The mean nearest-neighbour distance of TiSnSe2S2 (P3m1) depends on the biaxial strain in the (0001) plane. Target: 2.526 Å, tolerance 0.002 Å. Each run is a PBE+D3(BJ) calculation in GPAW. The calculations cover -3, -2, -1 and 0 %. No other settings are available.

Start at 0 %. Result: 2.545 Å.
The value so far is too high. Since stretching a crystal usually moves its atoms apart, the next setting is -1 %. It gives 2.537 Å.
A straight line through the last two runs reaches the target at about -2.4 %. The nearest available setting is -2 %. It gives 2.529 Å.
The change helped but fell short. A run further out, at -3 %, gives 2.521 Å.
No setting meets the tolerance. The target 2.526 Å lies between the results for -3 % and -2 %, two neighbouring settings. Neither is close enough. The nearest is -2 %, with 2.529 Å. A straight line between the two results reaches the target at about -2.4 %.

The table gives every run described above, in order of execution.

```
strain (%),mean nearest-neighbour distance (Å)
0,2.545
-1,2.537
-2,2.529
-3,2.521
```